We want the electron affinity of InSb (wurtzite) to come to 3.97 eV, give or take 0.02 eV, by changing the thickness of a film with (10-10) faces. Each run is a calculation with WC in GPAW 26.7.0. Before these calculations, the structures were relaxed with a different method, PBEsol. Only the following settings are available for runs: 4, 8, 11.9 and 15.9 Å.

Starting at 11.9 Å, we find 3.82 eV.

We are below the target and do not yet know in which direction the value rises, so a second run is made at 15.9 Å. It yields 3.98 eV.

The value falls within the tolerance, so no further runs are needed. In all, the search took two runs.